Search among crystals of space group C2/m for a target minimum direct gap

To find which of 9 crystals of space group C2/m reaches a minimum direct gap of 1.879 eV within 0.100 eV, the minimum direct gap is calculated for one candidate after another with r2SCAN in VASP.

The table lists the mean nearest-neighbour distance of every candidate, taken from earlier calculations.

| candidate | mean nearest-neighbour distance (Å) |
|---|---|
| AgNbO3 | 1.956 |
| ZrSi3O8 | 1.805 |
| CdPb4Te5 | 3.167 |
| SnPb3Te2Se2 | 3.109 |
| Hg2Pb3Se5 | 2.927 |
| LaScO3 | 2.111 |
| Cd2As2O7 | 1.790 |
| Mg5Te3Se2 | 2.783 |
| ScAlCu2O4 | 1.882 |

Trend from earlier results, limited to crystals of space group C2/m: larger mean nearest-neighbour distance, mostly smaller minimum direct gap. Candidates are picked accordingly. The search starts with SnPb3Te2Se2, which gives 0.577 eV. Too low. The next choice is LaScO3, whose mean nearest-neighbour distance is smaller at 2.111 Å. It yields 3.579 eV. A linear estimate from the last two results gives a mean nearest-neighbour distance of about 2.676 Å. The closest remaining candidate is Mg5Te3Se2 (2.783 Å), which yields 1.471 eV. The search ended without a match. The wanted crystal should have a mean nearest-neighbour distance between 2.111 Å and 2.783 Å. None of the untried candidates lies in this interval. Closest: Mg5Te3Se2, with 1.471 eV.